At which strain along [11-20] under uniaxial stress does the transverse strain of LaH2F (P6/mmm) reach 0.17 %, within 0.03 %? We answer this with MS2 calculations in GPAW 26.7.0. The calculations can be run at -2, -1, +1 and +2 % and at no other settings.

At +1 %, the calculation gives −0.12 %.

So far the result is too low. It is known that a crystal that is stretched in one direction usually shrinks across it, so −1 % is the next setting to try. It gives 0.15 %.

That is close enough to the target of 0.17 %, and no further runs are needed.